### Screening crystals that contain oxygen for a required density

Among 11 crystals that contain oxygen, we want the one whose density lies within 0.200 g/cm³ of 8.214 g/cm³. We calculate the density for one candidate at a time with AM05, using SIESTA 5.4.2. The candidates and their known mean atomic mass are listed below.

\begin{tabular}{lr}
\hline
candidate & mean atomic mass (u) \\
\hline
NiO (R-3m) & 37.35 \\
Zn3CdO4 (P-43m) & 46.57 \\
ZnAl2O4 (spinel) & 26.19 \\
In2O (Pn-3m) & 81.88 \\
Rb2KTa3O9 (P3m1) & 59.79 \\
AlCuO2 (P6\_3/mmc) & 30.63 \\
Ba3SnO (Pm-3m) & 109.34 \\
NbCrS2O10 (P4) & 26.36 \\
TiO2 (C2/m) & 26.62 \\
CdO (rock salt) & 64.20 \\
RbZn2BH2O3 (R32) & 30.78 \\
\hline
\end{tabular}

Earlier results for crystals that contain oxygen show that those with a higher mean atomic mass mostly have a higher density. We use this to guide the choice of the next candidate.

We start with Rb2KTa3O9. It gives 7.658 g/cm³.

Since the value is too low, the next choice is CdO, whose mean atomic mass of 64.20 u is higher. It yields 8.157 g/cm³.

This crystal meets the target of 8.214 g/cm³ within the tolerance, so it is the one we were looking for, found after two runs.